This memo records a search among 10 crystals of space group P-62m that contain germanium for a Debye temperature of 313.1 K within 3.0 K, calculating one candidate at a time with PET-OMat-S in UPET. The mean atomic mass of each candidate is already known and is listed below.

| candidate | mean atomic mass (u) |
|---|---|
| Hf3Co3SiGe2 | 98.4 |
| CoWGe | 105.1 |
| Ta6NiGe2 | 143.3 |
| Ti3Co3Si2Ge | 49.9 |
| Fe6SiGe2 | 56.5 |
| Ti3Pd3Si2Ge | 65.7 |
| TiMoGe | 72.1 |
| Pd6Si2Ge | 85.3 |
| Ti3Ta3SiGe2 | 95.5 |
| Ta6Si2Ge | 134.9 |

For crystals of space group P-62m that contain germanium, earlier results show that those with a higher mean atomic mass mostly have a lower Debye temperature. The next candidate is chosen on this basis.

First run: Ti3Co3Si2Ge, giving 522.2 K.

The result is above the target, so the next candidate has a higher mean atomic mass: Ta6NiGe2, at 143.3 u. It gives 312.2 K.

This crystal is the one sought. The search is complete.